The target is a density of 5.28 g/cm³ for Ti2CN (R-3m), with a tolerance of 0.01 g/cm³. The strain along [1-100] under uniaxial stress is varied between runs, each calculated with GFN1-xTB in tblite 0.8.0. At settings other than -2.4, -1.2, 0, +1.2 and +2.4 %, no runs could be done.

At 0 %, the first calculation yields 5.31 g/cm³.

The current result is too high, and stretching a crystal usually lowers its density. This fixes the side on which the next setting is chosen. At +2.4 % the calculation gives 5.26 g/cm³.

A straight line through the last two runs reaches the target at about +1.4 %. The nearest available setting is +1.2 %, which gives 5.28 g/cm³.

The deviation from the target is now within the tolerance, and the search is concluded.